Suppose we need the lattice parameter c of ZrOs2 (P6_3/mmc) to be 8.6019 Å, within 0.0030 Å. We find the pressure that achieves this by calculating with SevenNet-0 in SevenNet at one setting after another. Only a fixed set of settings is available for the runs, namely 0, 1.5, 3 and 4.5 GPa.

To start, we try 4.5 GPa, which gives 8.5843 Å. The result so far is too low. Since pressure usually shortens the lattice parameters, the next setting should lie on the side that corrects this, so we ran 3 GPa, which gave 8.6017 Å. The value is within the tolerance, which completes the search after two runs.